## Band gap of Rb2ICl (P4/mmm) as a function of thickness of a film with (110) faces

The aim is to find the thickness of a film with (110) faces at which the band gap of Rb2ICl (P4/mmm) reaches 4.278 eV, within 0.006 eV. This is determined from r2SCAN calculations in VASP 6.6.1. No runs can be made at settings other than 5.8, 8.8, 11.7 and 14.6 Å.

A first run at 5.8 Å yields 4.463 eV. The first run used the setting at one end of the range. Its value was too high. Only settings on one side are left, so 8.8 Å is next. It gives 4.295 eV.

The change was in the right direction but too small. A run further on, at 14.6 Å, gives 4.206 eV. Runs at 8.8 Å and 14.6 Å lie on either side of the target, so 11.7 Å is tried in between, giving 4.281 eV. This run is within the tolerance. No further settings are tried.